We have 12 crystals that contain thallium and want one whose maximum zone-centre phonon frequency without LO shift is 271 cm⁻¹, give or take 7 cm⁻¹. The maximum zone-centre phonon frequency without LO shift is calculated with r2SCAN in VASP, one candidate at a time.

For each candidate, the mean nearest-neighbour distance is known from calculations done before. The values are:

```
candidate         structure  mean nearest-neighbour distance (Å)
TlAgSe                 Pnma                               2.8628
KTlBr2                P-3m1                               3.3148
CaTlF3     cubic perovskite                               2.4102
KTlCl2                P-3m1                               3.1628
GaTlSb2               P-4m2                               2.7361
TlAgTe                 Pnma                               2.9975
Tl2PdCl4             P4/mmm                               2.5962
GaTlSe2              I4/mcm                               2.6374
TlBiS2                 R-3m                               2.9371
TlS                  I4/mcm                               2.8255
TlBiSe2              I4/mcm                               3.0132
InTlSe2              I4/mcm                               2.8308
```

For crystals that contain thallium, past results suggest that a lower maximum zone-centre phonon frequency without LO shift usually comes with a larger mean nearest-neighbour distance. We pick candidates with that in mind.

The first candidate is Tl2PdCl4, and it gives 314 cm⁻¹. The result is above the target, so the next pick has a larger mean nearest-neighbour distance. That is GaTlSe2, with 2.6374 Å, and it gives 273 cm⁻¹. So this is the crystal we were looking for, and the search ends after two runs.